**Tuning the minimum direct gap of MgTe (P6_3mc) by strain along [11-20] under uniaxial stress**

We seek the strain along [11-20] under uniaxial stress that brings the minimum direct gap of MgTe (P6_3mc) to 2.461 eV, within 0.005 eV, using PBE calculations in GPAW. The geometries used here come from a relaxation with PBEsol. The admissible settings are 0, +1, +2 and +3 %, and no others.

The first run is at 0 % and gives 2.497 eV. Since the first run already sat at an end of the range and came out too high, every remaining candidate lies on one side of it. Next: +2 %. Result: 2.429 eV. The linear estimate is about +1.1 %, and the nearest setting available is +1 %. It gives 2.463 eV. This is within the tolerance, and the search ends.